# The share of Na replaced by K at which Na6MnCl8 (Fm-3m) reaches a given lattice parameter a

At what share of Na replaced by K does the lattice parameter a of Na6MnCl8 (Fm-3m) come to 12.0649 Å, within 0.0500 Å? This is answered by calculations with PBEsol, carried out in Quantum ESPRESSO. Calculations exist at 0, 33.3, 66.7, 83.3 and 100 %. Settings in between were not run.

The first run, at 33.3 %, gives 11.6313 Å.

Since the value is too low and the direction is not yet known, a second run is made at 83.3 %. The result is 12.0993 Å.

The result is within the tolerance, so the search stops here.

If one interpolates between the runs, a value of exactly 12.0649 Å corresponds to about 79.6 %.